Finding the biaxial strain in its plane that gives HfSn3Se8 (single layer) a chosen mean nearest-neighbour distance

For HfSn3Se8 (single layer), we want to find the biaxial strain in its plane at which the mean nearest-neighbour distance comes to 2.6792 Å, within 0.0020 Å. We answer this with calculations using PET-OMAD-S in UPET 0.3.1. We cannot choose any setting we like here. The only ones we can run are -2, -1, 0, +1 and +2 %.

The search starts at 0 %, where the result is 2.6885 Å.

The value so far is too high. We know that stretching a crystal usually moves its atoms apart, so the next setting should lie on the side this points to. We try −2 %, which gives 2.6718 Å.

The last two runs define a straight line, and that line reaches the target near −1.1 %. The closest setting on offer is −1 %. It gives 2.6800 Å.

This is close enough to the target of 2.6792 Å, so the search ends after three runs.